Among 9 crystals of three elements, a crystal with a mean nearest-neighbour distance of 2.493 Å, within 0.030 Å, is sought. The candidates are calculated individually with SevenNet-0 in SevenNet. The candidates and their mean atomic mass, which is already known, are given below.

| candidate | mean atomic mass (u) |
|---|---|
| Al5GaAs6 (P3m1) | 54.5 |
| ScGaO3 (R3c) | 32.5 |
| Ca2NCl (P-3m1) | 32.4 |
| ZrHfO4 (Pc) | 55.6 |
| AuPd5Sn2 (Amm2) | 120.8 |
| LiCuAu (Imma) | 89.2 |
| Cs3PBr6 (Fm-3m) | 90.9 |
| Cr2MoO9 (Cmmm) | 28.7 |
| ZnAl2S4 (spinel) | 35.4 |

Previous calculations on crystals of three elements show that a larger mean nearest-neighbour distance is mostly found together with a higher mean atomic mass. The next candidate is chosen with this in mind.

The search starts with AuPd5Sn2, and the result is 2.805 Å. Since the value exceeds the target, the next candidate has a lower mean atomic mass. This is Cs3PBr6 (90.9 u), which yields 2.967 Å. The value for Cs3PBr6 runs counter to the rule of thumb, moving away from the target. Mean atomic mass is therefore not the sole guide, and further candidates are considered. Being too high, the last result points to a lower mean atomic mass. Al5GaAs6, with 54.5 u, is calculated next and gives 2.479 Å. This candidate satisfies the target within the tolerance, which completes the search after three runs.